Finding the right biaxial strain in the (001) plane for a chosen volume per atom in HfO2 (P4_2/nmc)

The aim is to find the biaxial strain in the (001) plane that gives HfO2 (P4_2/nmc) a volume per atom of 10.6 Å³, within 0.1 Å³. This is worked out with a series of calculations using PBE in CP2K. Only -3, -2, -1 and 0 % are available as settings for the runs.

The search opens at -2 %, with a result of 10.8 Å³. With the current value too high, we can use a simple physical fact. Stretching a crystal usually gives it more volume. Following this, the search moves to -3 % and obtains 10.6 Å³. This meets the target of 10.6 Å³ within the tolerance, so no further runs are needed. In all, the search took two runs.